Finding the biaxial strain in the (10-10) plane that gives BN (wurtzite) a target volume per atom

Here the goal is a volume per atom of 5.877 Å³ for BN (wurtzite), to within 0.010 Å³, by adjusting the biaxial strain in the (10-10) plane. I did the calculations with PBEsol in the unnamed plane-wave code. For this I'm restricted to runs at -0.8, 0, +0.8 and +1.6 %.

I started at −0.8 % and got 5.792 Å³. At this point the value is too low. Since stretching a crystal usually gives it more volume, I moved to +0.8 %, which gave 5.960 Å³. Fitting a straight line to the last two points puts the target near +0.01 %, so I ran the closest available setting, 0 %, and got 5.876 Å³. This is close enough to 5.877 Å³, so no further runs were needed.

If it helps, all the runs mentioned above are collected below, oldest first.

| strain (%) | volume per atom (Å³) |
|---|---|
| −0.8 | 5.792 |
| 0.8 | 5.960 |
| 0 | 5.876 |